Target: a Debye temperature of 169.58 K, give or take 10.00 K. Candidates: 12 crystals of three elements. Method: LDA in SIESTA, one crystal per run.

The table lists the mean nearest-neighbour distance of every candidate, taken from earlier calculations.

```
candidate                  mean nearest-neighbour distance (Å)
MgAgF3 (cubic perovskite)                                2.077
GaInAs2 (P3m1)                                           2.496
InBP2 (P-4m2)                                            2.160
MgPbSe2 (R-3m)                                           2.828
CaPbSe2 (R-3m)                                           2.952
LiAlGe (half-Heusler)                                    2.563
TiMoN2 (P-3m1)                                           2.116
NbFeSb (half-Heusler)                                    2.542
Mg3Te2Se (P3m1)                                          2.668
Zn2AsBr (P3m1)                                           2.417
Sn2SbCl (P-6m2)                                          3.061
NaLiBr2 (P4/mmm)                                         2.802
```

Earlier results on crystals of three elements link the two properties. Where the mean nearest-neighbour distance is larger, the Debye temperature is mostly lower, and this guides which candidate to try.

The first run, for NaLiBr2, gives 258.69 K.

Too high. So next a crystal with a larger mean nearest-neighbour distance: CaPbSe2, whose mean nearest-neighbour distance is 2.952 Å. It gives 253.11 K.

Above target. Next is Sn2SbCl, with a larger mean nearest-neighbour distance of 3.061 Å. Result: 170.04 K.

This is the crystal that was sought, with a value matching 169.58 K.